Tuning the mean nearest-neighbour distance of VMoS4 (single layer) by strain along the line at right angles to a shortest lattice vector under uniaxial stress

Search for the strain along the line at right angles to a shortest lattice vector under uniaxial stress that brings the mean nearest-neighbour distance of VMoS4 (single layer) to 2.358 Å, within 0.001 Å. The values are calculated with optB86b-vdW in VASP 6.6.1. The set of possible settings is fixed. It consists of -1, 0, +1 and +2 %.

Start at 0 %. Result: 2.361 Å. Because stretching a crystal usually moves its atoms apart and the current value is too high, the next setting to try is −1 %. This yields 2.357 Å. This lies within the tolerance. The search ends. By interpolation, the value would be exactly 2.358 Å at about −0.75 %.